## Density of Nb2AsP (Cm) as a function of strain along [001] under uniaxial stress

For Nb2AsP (Cm), the density depends on the strain along [001] under uniaxial stress. Using PET-OMat-S in UPET, we search for the strain along [001] under uniaxial stress that gives 7.10 g/cm³, within 0.01 g/cm³. Consider only -2, -1, 0, +1 and +2 %, since runs at any other setting are not possible here.

The run at -2 % returns 7.16 g/cm³. With the value too high, the next setting is chosen on the side indicated by the fact that stretching a crystal usually lowers its density. This is -1 %, and the result is 7.14 g/cm³. A straight line through the last two runs reaches the target at about +1.0 %. The nearest available setting is +1 %, which gives 7.10 g/cm³. This lies within the tolerance, and the search ends.